# Finding the strain along [010] under uniaxial stress that gives In4As2PN (Pm) a target mean nearest-neighbour distance

At which strain along [010] under uniaxial stress does the mean nearest-neighbour distance of In4As2PN (Pm) come to 2.3852 Å, within 0.0007 Å? This is determined here with PBEsol+D3 calculations carried out in SIESTA. The calculations are possible at the settings -2.4, -1.2, 0, +1.2 and +2.4 % and at no others.

As a starting point, a run at -2.4 % yields 2.3780 Å. Stretching a crystal usually moves its atoms apart, as is known from physics. With the current value too low, this fixes the side on which the next setting lies, and 0 % was therefore run. Its result was 2.3840 Å. The direction of the last step was right, but its size was not sufficient. At +2.4 %, further along, the calculation gives 2.3905 Å. The target is enclosed by the runs at 0 % and +2.4 %. A calculation at +1.2 %, which lies between them, gives 2.3873 Å. The search ends without a setting that meets the target of 2.3852 Å. It lies between the results of 0 % and +1.2 %, two neighbouring settings, and neither is close enough. The nearer one is 0 %, which gives 2.3840 Å. Joining the two results by a straight line, one would expect to reach the target at about +0.4 %.